## Finding the strain along [100] under uniaxial stress at which CaCdS2O8 (Amm2) has the required band gap

The aim is to find the strain along [100] under uniaxial stress at which the band gap of CaCdS2O8 (Amm2) comes to 3.381 eV, within 0.020 eV, using PBEsol calculations in Quantum ESPRESSO 7.5. The accessible settings are limited to -1.2, 0, +1.2 and +2.4 %, and no intermediate values can be run.

At +1.2 %, the first run gives 3.421 eV. The result lies above the target, but one run cannot tell which way to move. At +2.4 %, the second run gives 3.342 eV. None of the available settings gives a result within the tolerance. The target of 3.381 eV falls between the results of the neighbouring settings +1.2 % and +2.4 %. +2.4 % is the closer of the two, with 3.342 eV, and a straight line between both results meets the target at about +1.8 %.